Here is how I searched the 11 crystals that contain molybdenum for one with a formation energy of −0.532 eV/atom, to within 0.090 eV/atom. Each formation energy was calculated separately with LDA in SIESTA 5.4.2. The table below lists the mean nearest-neighbour distance of each candidate, taken from earlier calculations.

```
candidate          mean nearest-neighbour distance (Å)
W2MoO9 (P-3m1)                                    1.89
NbWMo2O8 (P1)                                     2.01
Ti2NbMoC4 (Cmm2)                                  2.16
WMoS4 (Pmmn)                                      2.39
Ir3Mo3SiGe2 (P-6)                                 2.43
Ti3V2MoN6 (Pmm2)                                  2.05
ReWMo2Se8 (Pmm2)                                  2.52
HfMoS4 (P-6m2)                                    2.45
NbMoSeS3 (P3m1)                                   2.44
ZrHfNbMoO8 (P2)                                   2.01
VMoTe2Se2 (P-6m2)                                 2.60
```

Among crystals that contain molybdenum, a larger mean nearest-neighbour distance has mostly gone with a higher formation energy in earlier results, which helped decide which candidate to try. I started with Ti3V2MoN6, whose formation energy came out at −1.868 eV/atom. That is too low, so next I took a crystal with a larger mean nearest-neighbour distance: WMoS4, whose mean nearest-neighbour distance is 2.39 Å. It gave −1.122 eV/atom. To bring the value up, the next candidate needed a larger mean nearest-neighbour distance, so I took ReWMo2Se8 (2.52 Å), which gave −0.532 eV/atom. This is therefore the crystal the search was meant to find, reached after three runs.